The aim is to find, among 8 crystals of the CsCl type, a crystal with a lattice parameter a of 3.037 Å, accepted within 0.040 Å. Each candidate is calculated separately with rVV10, using Quantum ESPRESSO. The search is guided by the mean atomic mass, which is known for each candidate and listed here.

| candidate | mean atomic mass (u) |
|---|---|
| ZnAu | 131.18 |
| ScRu | 73.01 |
| ZnAg | 86.62 |
| LaMg | 81.61 |
| ZrAg | 99.55 |
| ZrCu | 77.39 |
| LaIn | 126.86 |
| ZnCu | 64.46 |

The choice of candidates is guided by earlier results for crystals of the CsCl type: there, a higher mean atomic mass mostly comes with a larger lattice parameter a.

For the first candidate, ZrAg, the calculation gives 3.457 Å.

To bring the value down, the next candidate should have a lower mean atomic mass. The choice is ScRu, at 73.01 u, which gives 3.224 Å.

The last result exceeds the target, so ZnCu is calculated next, with a lower mean atomic mass of 64.46 u. It gives 2.978 Å.

At this point the workflow stops. The rule used to choose candidates, together with the results gathered, places the wanted mean atomic mass between 64.46 u and 73.01 u. None of the candidates not yet computed has a value in that interval, so no further run is started. The nearest result was that of ZnCu, 2.978 Å.